The task is to find the thickness of a hydrogen-capped film with (111) faces giving Ge (diamond) an electron affinity of 4.22 eV, to within 0.01 eV. Runs are done with PBE in the unnamed plane-wave code. Runs are possible only at 6.7, 10, 13.3 and 16.6 Å.

Run 1 at 6.7 Å gives 4.08 eV.

Since the first run, at an extreme setting, came out too low, settings on only one side are left. Next: 10 Å, giving 4.18 eV.

The step helped but fell short, so we go further, to 13.3 Å, which gives 4.19 eV.

The last step went the right way but not far enough, so the next run is at 16.6 Å, further on. It gives 4.22 eV.

This is within tolerance of the target, so the search ends.